## Search among sheets that contain selenium for a target minimum direct gap

Calculations with PBE+D3(BJ) in VASP were run on 13 sheets that contain selenium, one at a time, to find one whose minimum direct gap reached 0.86 eV within 0.05 eV.

Earlier calculations had given the mean nearest-neighbour distance for every candidate. These values are listed below.

```
candidate,form,mean nearest-neighbour distance (Å)
Sb2Te2Se,"turned 180°, Se over a deeper Te",2.949
W3Se2S4,single layer,2.437
Ta2GaBiSe8,2 layers,2.492
GaInSe2,"parallel, Se over In",2.573
Ga2In2TeSe3,2 layers,2.545
WTeSe,"turned 180°, Se over a hollow",2.607
YInSe2S,3 layers,2.702
PtTeSe,"parallel, Te over Se",2.596
Bi3SbTe5Se,single layer,3.005
SnSeS,"parallel, S over S",2.642
Sb2Se3,4 layers,2.685
Ga2SeS,"turned 180°, S over a hollow",2.410
InBiTe2Se,"parallel, Te over In",2.959
```

Earlier results for sheets that contain selenium showed that those with a larger mean nearest-neighbour distance mostly had a smaller minimum direct gap. This guided the choice of candidates.

Started with Ga2SeS, which gave 1.73 eV. The last result was above the target. Next was YInSe2S, chosen for its larger mean nearest-neighbour distance of 2.702 Å, and it gave 0.61 eV. The last two results, joined by a straight line, placed the target near a mean nearest-neighbour distance of 2.637 Å. The nearest candidate left, SnSeS at 2.642 Å, was run next and gave 1.18 eV. Linear estimate from the last two results: target at a mean nearest-neighbour distance of about 2.676 Å. Closest remaining candidate was Sb2Se3 (2.685 Å). Result: 0.85 eV. That matched the target of 0.86 eV within the tolerance, and the search among crystals stopped here.